Search for a target mean nearest-neighbour distance among crystals of four elements

Using PBEsol in Quantum ESPRESSO, the mean nearest-neighbour distance of 10 crystals of four elements is calculated one candidate at a time until one lies within 0.040 Å of 2.026 Å.

The known mean atomic mass of the candidates is as follows.

| candidate | mean atomic mass (u) |
|---|---|
| CaCdC2O6 (R-3) | 27.3 |
| GaBSbN (P3m1) | 54.1 |
| AlIn2AsP2 (I-4m2) | 65.6 |
| AlCuHg2Se4 (I-4) | 100.9 |
| Al4GaHgSe8 (F-43m) | 72.1 |
| MgCd3Se2S2 (R3m) | 72.9 |
| TaNbVC3 (P-6) | 60.1 |
| BaHfSi3O9 (P-6c2) | 38.9 |
| Hf4Sn2CN (P-3m1) | 122.2 |
| KLaC2O6 (C2/m) | 29.8 |

Among crystals of four elements, a higher mean atomic mass has mostly gone with a larger mean nearest-neighbour distance in earlier results, and the search uses this as a guide.

The search begins with KLaC2O6. Its mean nearest-neighbour distance is 1.552 Å. This is too low, so a crystal with a higher mean atomic mass is next: AlIn2AsP2, with a mean atomic mass of 65.6 u. It gives 2.482 Å. A straight line through the last two results puts the target at a mean atomic mass of about 48.0 u. Of the remaining candidates, GaBSbN comes nearest (54.1 u) and gives 1.856 Å. Joining the last two results by a straight line gives about 57.2 u as the mean atomic mass for the target. TaNbVC3, with 60.1 u, is nearest among those left and gives 2.094 Å. After four runs, the search was closed without finding the sought crystal. The results indicate that a match requires mean atomic mass from 54.1 u to 60.1 u. None of the candidates not yet computed lies within these bounds. The best result was 2.094 Å, obtained for TaNbVC3.